**Finding the biaxial strain in the (100) plane at which Ga2In2As3N (Pm) has the desired mean nearest-neighbour distance**

Calculations with PBE, run in the unnamed code, are used to find the biaxial strain in the (100) plane that gives Ga2In2As3N (Pm) a mean nearest-neighbour distance of 2.331 Å within 0.001 Å. Only the settings -0.5, 0, +0.5 and +1 % are available for runs.

The search begins at 0 %, with a result of 2.327 Å.

The value obtained is too low. Physically, stretching a crystal usually moves its atoms apart. The search accordingly proceeds to +0.5 %, with a result of 2.331 Å. This is within the tolerance, and the search ends here.